Finding the biaxial strain in the (11-20) plane that gives La2Mg17 (P6_3/mmc) the wanted volume per atom

Our question is this: which biaxial strain in the (11-20) plane brings the volume per atom of La2Mg17 (P6_3/mmc) to 23.791 Å³, to within 0.050 Å³? To find out, we run calculations with PET-MAD-S 1.6 in UPET. The available settings are -3, -2, -1 and 0 %, and runs can only be done at these values.

The first run, at -3 %, gives 23.453 Å³. So far the value is too low. Here some physics helps: stretching a crystal usually gives it more volume. Following that, we try -2 % and get 23.778 Å³. We have hit the target of 23.791 Å³ closely enough, so no more runs are needed. In total the search took two runs.